# Dependence of the minimum direct gap of CO2 (rutile) on the pressure

To determine the pressure at which CO2 (rutile) attains a minimum direct gap of 10.20 eV, within 0.03 eV, a series of PBE0 calculations was carried out in PySCF. The crystal structures used in these calculations had previously been relaxed with r2SCAN+rVV10. Only the settings 0, 2, 4 and 6 GPa can be examined, as the runs are restricted to these values.

The search begins at 0 GPa, where the value is 10.71 eV. With the first run placed at one end of the range of settings and its result too high, the remaining candidates all lay on one side, and the following run, at 2 GPa, gave 10.41 eV. According to a linear estimate from the last two runs, the target lies near 3.4 GPa. At 4 GPa, the nearest setting available, the calculation yields 10.21 eV. That result falls within the tolerance, which brought the search to an end.